For TiNiCu (I4mm), we look for the strain along [110] under uniaxial stress at which the volume per atom equals 12.073 Å³ to within 0.010 Å³. Each run uses LDA in VASP. The available runs cover -1, 0, +1 and +2 % and no other settings.

A first run at +2 % yields 12.212 Å³. So far the result is too high. It is known that stretching a crystal usually gives it more volume. This points to 0 % as the next setting, which yields 12.071 Å³. With this, the target is met and the search is complete. By interpolation, the setting for exactly 12.073 Å³ lies near +0.03 %.